The target is a band gap of 3.361 eV for CdTe (zinc blende), within 0.040 eV, and the setting to find is the share of Cd replaced by Zn. The runs used r2SCAN0 in VASP. The structures used here were relaxed beforehand with PBEsol. Settings other than 0, 25, 50, 75 and 100 % cannot be run.

I started at 25 %, which gives 2.699 eV.

Too low. One point does not tell which way to move, so the next run is at 50 % and gives 2.814 eV.

Still short of the target in the right direction. A run at 100 %, further on, gives 3.346 eV.

That is close enough to 3.361 eV, so no further runs are needed.